Finding the share of Ga replaced by Al that gives YGa2InO6 (R3) a set density

The share of Ga replaced by Al is sought at which the density of YGa2InO6 (R3) comes to 5.4 g/cm³ (tolerance 0.1 g/cm³). Method: SevenNet-l3i5+D3(BJ) in SevenNet. The available settings are 0, 25, 50, 75 and 100 %, and no others.

At 0 %: 6.2 g/cm³. With the extreme setting the value is too high, which leaves settings on one side only. 50 % comes next and gives 5.8 g/cm³. Drawing a straight line through the last two results gives roughly 100 %. The closest setting, 100 %, yields 5.3 g/cm³. This lies within the tolerance. Done after three runs.